# Volume per atom of Cd3Te2Se (P3m1) as a function of pressure

For Cd3Te2Se (P3m1), the volume per atom is to be brought to 30.699 Å³, within 0.200 Å³, by choice of pressure. Each run is a calculation with PBE+D3 in CP2K. The calculations are restricted to the settings 0, 1.5, 3, 4.5 and 6 GPa.

A first calculation at 0 GPa returns 33.114 Å³.

The value so far is too high. Since pressure lowers the volume per atom, the next run uses 1.5 GPa. It gives 32.043 Å³.

A straight line through the last two runs reaches the target at about 3.4 GPa. The nearest available setting is 3 GPa, which gives 31.139 Å³.

Right direction, too short a step. The next run, at 4.5 GPa, gives 30.358 Å³.

The search ends without a match. The neighbouring settings 3 GPa and 4.5 GPa give results on either side of 30.699 Å³, and both lie outside the tolerance. The nearer of the two is 4.5 GPa (30.358 Å³). Linear interpolation places the target at about 3.8 GPa.